At which biaxial strain in the (0001) plane does W4MoN5 (P-6m2) reach a density of states near the Fermi level of 0.515 states/eV per atom, within 0.005 states/eV per atom? I worked this out with LAK calculations in VASP. Runs are possible at -2, -1, 0, +1 and +2 % and at no setting in between.

First I tried 0 % and got 0.529 states/eV per atom. Too high, but with only one run I couldn't tell which way to move. A second run at −2 % gave 0.484 states/eV per atom. Going by a straight line through the last two points, about −0.6 % should hit the target. The nearest setting, −1 %, gave 0.504 states/eV per atom. Neither of the adjacent settings −1 % and 0 % gets within the tolerance, although 0.515 states/eV per atom lies between what they give. The best of them is −1 %, with 0.504 states/eV per atom. By linear interpolation the target would be reached at about −0.6 %, which is not one of the available settings.

For reference, here are all of these runs in a table, in the order they were done.

| strain (%) | DOS within 0.2 eV of the Fermi level (states/eV per atom) |
|---|---|
| 0 | 0.529 |
| −2 | 0.484 |
| −1 | 0.504 |